### Adjusting the density of Sr2LiReO6 (Fm-3m) by strain along [111] under uniaxial stress

The question addressed here is which strain along [111] under uniaxial stress gives Sr2LiReO6 (Fm-3m) a density of 6.311 g/cm³, with a tolerance of 0.006 g/cm³. The answer is obtained from PET-MAD-S 1.6 calculations in UPET 0.3.1. The set of admissible settings is restricted to 0, +1, +2 and +3 %.

Starting at 0 %, the value obtained is 6.388 g/cm³. The present value is too high. As stretching a crystal usually lowers its density, the appropriate next setting is +2 %. The calculation at this setting gives 6.310 g/cm³. The result matches the target within the tolerance, and the workflow stops after two runs. Interpolation between the calculated points places the exact value of 6.311 g/cm³ at approximately +1.97 %.